SrTiO3 (cubic perovskite): finding the strain along [110] under uniaxial stress that gives a chosen volume per atom

The task is to find the strain along [110] under uniaxial stress that gives SrTiO3 (cubic perovskite) a volume per atom of 11.71 Å³, to within 0.01 Å³. The volume per atom is calculated with r2SCAN+rVV10 in the unnamed plane-wave code. Only the settings -2, -1, 0, +1 and +2 % can be computed.

At 0 %, the calculation yields 11.84 Å³. At this stage the value is too high. Because stretching a crystal usually gives it more volume, the search moves to −1 %. The result is 11.77 Å³.

A straight line through the last two runs reaches the target at about −1.9 %. The nearest available setting is −2 %, and it gives 11.71 Å³. The result falls within the tolerance around the target. The search is complete after three runs.